Which of 15 films that contain phosphorus has an ionisation energy of 5.35 eV, within 0.07 eV? The ionisation energy is calculated with r2SCAN in GPAW 26.7.0, one candidate at a time. Geometries come from an earlier relaxation with PBEsol.

Table: band gap of each candidate, from earlier calculations.

```json
[
  {"candidate": "Ga4InAs2P3(010)", "crystal structure": "Cm", "film": "7.9 Å", "band gap (eV)": 1.4},
  {"candidate": "Al2GaP3(100)", "crystal structure": "Imm2", "film": "5.8 Å", "band gap (eV)": 0.7},
  {"candidate": "YInP2(110)", "crystal structure": "–", "film": "8 Å, Y at the surface", "band gap (eV)": 0.8},
  {"candidate": "Ga2InAs2P(11-20)", "crystal structure": "P3m1", "film": "6.1 Å", "band gap (eV)": 0.6},
  {"candidate": "GaIn2P3(100)", "crystal structure": "I-4m2", "film": "8.1 Å", "band gap (eV)": 1.4},
  {"candidate": "BaLiGaP2(100)", "crystal structure": "I-4m2", "film": "7.9 Å", "band gap (eV)": 0.1},
  {"candidate": "Ga2InP3(010)", "crystal structure": "Imm2", "film": "17.7 Å", "band gap (eV)": 1.1},
  {"candidate": "AlGa2P3(100)", "crystal structure": "I-4m2", "film": "3.9 Å", "band gap (eV)": 2.3},
  {"candidate": "Ga5Sb2P3(110)", "crystal structure": "–", "film": "10 Å, Sb at the surface", "band gap (eV)": 0.1},
  {"candidate": "Al2AsP(11-20)", "crystal structure": "R3m", "film": "11.8 Å", "band gap (eV)": 1.4},
  {"candidate": "BP(10-10)", "crystal structure": "wurtzite", "film": "13.8 Å", "band gap (eV)": 0.6},
  {"candidate": "Al3AsP2(11-20)", "crystal structure": "P3m1", "film": "9.8 Å", "band gap (eV)": 1.2},
  {"candidate": "In2SbP(11-20)", "crystal structure": "R3m", "film": "6.6 Å", "band gap (eV)": 0.5},
  {"candidate": "GaInAsP(11-20)", "crystal structure": "P3m1", "film": "8.1 Å", "band gap (eV)": 1.7},
  {"candidate": "Al5As4P(100)", "crystal structure": "Imm2", "film": "4.0 Å", "band gap (eV)": 2.3}
]
```

Earlier results for films that contain phosphorus show that those with a larger band gap mostly have a higher ionisation energy. This guides the choice of candidates.

1. The calculation for GaIn2P3(100), the first candidate, yields 5.43 eV.
2. Above the target. Next is Al3AsP2(11-20), whose band gap is smaller at 1.2 eV, with a result of 5.83 eV.
3. The result for Al3AsP2(11-20) moved away from the target, against the rule of thumb, so the band gap is not all that matters. Since that is too high, Al2GaP3(100), with a smaller band gap of 0.7 eV, is next. Result: 5.79 eV.
4. Too high, so next comes a crystal with a smaller band gap: BaLiGaP2(100), at 0.1 eV. It gives 3.92 eV.
5. Below the target. Next is Ga2InAs2P(11-20), whose band gap is larger at 0.6 eV, with a result of 5.36 eV.

The crystal fits the target 5.35 eV. The search is finished.